A target band gap among crystals of space group Cm

The aim is to find which of 12 crystals of space group Cm has a band gap of 3.46 eV, within 0.10 eV. The band gap is calculated for one candidate at a time with GLLB-SC in GPAW. All structures used here had first been relaxed with PBEsol.

The following table gives the known mean atomic mass of each candidate.

| candidate | mean atomic mass (u) |
|---|---|
| Al3GaSb3As | 73.86 |
| Cd3TeSe2 | 103.80 |
| ZrTiO4 | 33.85 |
| YSc2GaN4 | 38.07 |
| BaSrTi2O6 | 41.67 |
| HfSiGeN4 | 47.89 |
| Sn2Pb4TeSe2S3 | 120.66 |
| ZnPb4SeS4 | 110.14 |
| Mg5HgTe2Se3S | 70.52 |
| MgCd2HgTe4 | 120.01 |
| Mg3ZnCd2Se6 | 69.75 |
| GeB12C2 | 15.09 |

Earlier results for crystals of space group Cm show that those with a higher mean atomic mass mostly have a smaller band gap. This was used to guide the choice of the next candidate.

The first candidate is ZrTiO4, and its band gap comes out as 5.49 eV. The value lies above the target. The next candidate, Al3GaSb3As, has a higher mean atomic mass of 73.86 u and gives 1.05 eV. A straight line through the last two results puts the target at a mean atomic mass of about 52.14 u. Of the remaining candidates, HfSiGeN4 comes nearest (47.89 u), and it gives 3.46 eV. The result matches the target of 3.46 eV within the tolerance, so this crystal is the one sought.